## Adjusting the biaxial strain in the (001) plane to reach a target mean nearest-neighbour distance in HfSiC2 (P-4m2)

At which biaxial strain in the (001) plane does the mean nearest-neighbour distance of HfSiC2 (P-4m2) reach 1.995 Å? We allow a tolerance of 0.001 Å and find the answer with PBEsol calculations in Quantum ESPRESSO 7.5. The settings available to us are limited to -0.75, 0, +0.75 and +1.5 %, so the search has to stay within these values.

As a starting point we choose 0 %, and the calculation gives 1.989 Å. At this point the result is too low. Here a basic fact helps us: stretching a crystal usually moves its atoms apart. Following it, we choose +0.75 % for the next run and obtain 1.995 Å. We have reached 1.995 Å within the tolerance, and the search ends here.